## Finding the biaxial strain in the (11-20) plane that gives Ir (hcp) a chosen Fermi velocity

This section searches for the biaxial strain in the (11-20) plane that brings the Fermi velocity of Ir (hcp) to 6.483 ×10⁵ m/s, to within 0.030 ×10⁵ m/s, using HSE06 calculations in the unnamed plane-wave code. For this question the available settings are 0, +1.2, +2.4 and +3.6 %. No other values can be computed.

A first run is made at +1.2 %. It gives 6.664 ×10⁵ m/s. The value is above the target, and a single run does not show which way to go. A second run at +3.6 % gives 6.226 ×10⁵ m/s. A straight line through the last two runs reaches the target at about +2.2 %. The nearest available setting is +2.4 %, which gives 6.464 ×10⁵ m/s. The result lies within the tolerance, and the search stops here.